# Which of the crystals of three elements has the elastic constant C44 we are after

Here is the search for an elastic constant C44 of 58.05 GPa, within 2.00 GPa, among 9 crystals of three elements. Each candidate was calculated in turn with SevenNet-0 in SevenNet.

Here is the volume per atom for each candidate, taken from earlier calculations:

\begin{tabular}{lrr}
\hline
candidate & structure & volume per atom (Å³) \\
\hline
AlCo4Si & P-6m2 & 11.0 \\
TiTaW2 & F-43m & 16.6 \\
In6AsP5 & R3 & 26.7 \\
Ir3RuO8 & R-3 & 10.0 \\
Mg4Ta2Se9 & P-3c1 & 23.5 \\
Hg6SeS5 & P3m1 & 27.7 \\
CuSbSe2 & R-3m & 21.8 \\
BaInH3 & cubic perovskite & 16.0 \\
Mn3PdN & Pm-3m & 12.2 \\
\hline
\end{tabular}

To choose, I relied on what earlier results show for crystals of three elements: where the volume per atom is larger, the elastic constant C44 is mostly lower.

BaInH3 came first and gave 2.84 GPa.

With the result too low, Ir3RuO8 came next because of its smaller volume per atom (10.0 Å³). It gave 94.01 GPa.

Drawing a straight line through the last two points suggests a volume per atom of roughly 12.4 Å³. The closest remaining candidate is Mn3PdN, at 12.2 Å³, which gave 28.37 GPa.

A linear estimate from the last two results gives a volume per atom of about 11.2 Å³. The nearest candidate still left was AlCo4Si (11.0 Å³), which gave 37.04 GPa.

The search has come to an end without a match. Going by the results so far and the rule that guided the search, the crystal we want should have a volume per atom between 10.0 Å³ and 11.0 Å³, but none of the untried candidates falls in that range. The closest I got was AlCo4Si, at 37.04 GPa.